## The mean nearest-neighbour distance of HfO2 (Pca2_1) as a function of pressure, with a search for a target value

Using r2SCAN in VASP, I searched for the pressure that gives HfO2 (Pca2_1) a mean nearest-neighbour distance of 2.038 Å, within 0.001 Å. Runs were possible only at 0, 2.5, 5, 7.5 and 10 GPa, so the answer is limited to these settings.

My first run is at 10 GPa and yields 2.034 Å. Because pressure usually brings the atoms closer together and the current value is too low, the next setting to try is 7.5 GPa. It gives 2.039 Å.

With this, the search is done. The result is within the tolerance, and it took two runs. An interpolation between runs puts exactly 2.038 Å at about 8.00 GPa.